This search aims to find the pressure at which Ga3InSb4 (R3m) attains a density of 5.559 g/cm³, to within 0.040 g/cm³, using PBE calculations in the unnamed plane-wave code. Runs were possible at 0, 2, 4 and 8 GPa and at no other settings, which limits the question to these points.

The search opens with a run at 0 GPa, which gives 5.322 g/cm³. The value so far was too low. Because pressure raises the density, the next run used 4 GPa, which gave 5.761 g/cm³. Drawing a straight line through the last two results places the target near 2.2 GPa. The run at 2 GPa, the nearest possible setting, gives 5.557 g/cm³. The value is therefore acceptable, and the search concludes after three runs in total.